Problem: at which biaxial strain in the (0001) plane does the volume per atom of TiSnPb2O6 (R3m) reach 13.722 Å³, within 0.040 Å³? We answer this with PBE calculations in VASP 6.6.1. Calculations are available only at the following settings: -2, -1, 0, +1 and +2 %.

We begin at 0 % and obtain 13.518 Å³. Physics tells us that stretching a crystal usually gives it more volume. With the current value too low, the search moves to +2 %, which gives 13.902 Å³. Next, a straight line through the two latest points suggests about +1.1 %. The nearest available choice, +1 %, yields 13.706 Å³. That value lies close enough to the target of 13.722 Å³, and the search stops after three runs.